LDA calculations in VASP, done one candidate at a time, are used to find which of 10 crystals that contain vanadium has a mean nearest-neighbour distance within 0.030 Å of 1.724 Å. Each candidate is listed with its mean atomic mass, which is known beforehand.

| candidate | structure | mean atomic mass (u) |
|---|---|---|
| V2O5 | I4/mmm | 25.98 |
| V3Al | Fm-3m | 44.95 |
| HfV2MoS8 | P2/m | 52.73 |
| CaVPbO4 | I4mm | 51.75 |
| Ba3VO5 | I4/mcm | 60.33 |
| VSbC2 | R3m | 49.18 |
| V3Au | Cu3Au type | 87.45 |
| VWC2 | Pmm2 | 64.70 |
| VGaO4 | Cmcm | 30.78 |
| NbV2B3 | I4/mmm | 37.87 |

We can use a trend from earlier results for crystals that contain vanadium: those with a higher mean atomic mass mostly show a larger mean nearest-neighbour distance.

Starting with V3Au, we obtain 2.682 Å. The result lies above the target, so we pick VGaO4, whose mean atomic mass of 30.78 u is lower. Its result is 1.741 Å. That is within the tolerance, so the search ends with this crystal.